Search among 16 crystals of space group C2/m for one with a formation energy of -1.50 eV/atom, with a tolerance of 0.10 eV/atom. The formation energy of each candidate is calculated in turn, with SevenNet-0 in SevenNet. Mean nearest-neighbour distances for each candidate, from earlier calculations:

```
candidate,mean nearest-neighbour distance (Å)
Mg5Sn2O7,2.07
ZrTaAlC3,2.22
Cd4SiSnO8,2.00
Li3AlGa2S6,2.49
YScGa6N8,2.10
Mg5HgO6,2.13
Sc2AlCu3O6,1.90
HfSi3O8,1.82
Ti5SnP6,2.50
AlWS4,2.31
Mn2TeS,2.68
Ti2CuMo9,2.69
Y2Hf2O7,2.03
In3Ag5O4,2.31
KNa3Se2,2.93
Ba2Cu3AgO4,2.03
```

For crystals of space group C2/m, past results show a larger mean nearest-neighbour distance usually together with a higher formation energy. Candidates are picked accordingly. For KNa3Se2, the first candidate, the calculated formation energy is -1.02 eV/atom. The result lies above the target, so the search moves to a smaller mean nearest-neighbour distance. Ti2CuMo9, at 2.69 Å, gives -0.10 eV/atom. So the rule of thumb fails for Ti2CuMo9, whose result moved away from the target. Other factors besides mean nearest-neighbour distance are at work, and the search continues. With the value too high, AlWS4 comes next for its smaller mean nearest-neighbour distance of 2.31 Å, and it gives -0.67 eV/atom. With the value too high, Ba2Cu3AgO4 comes next for its smaller mean nearest-neighbour distance of 2.03 Å, and it gives -1.33 eV/atom. The linear estimate from the last two results is a mean nearest-neighbour distance of about 1.96 Å. Of the crystals left, Cd4SiSnO8, at 2.00 Å, is nearest, and it gives -1.48 eV/atom. That matches the target within tolerance, and the search ends with this crystal.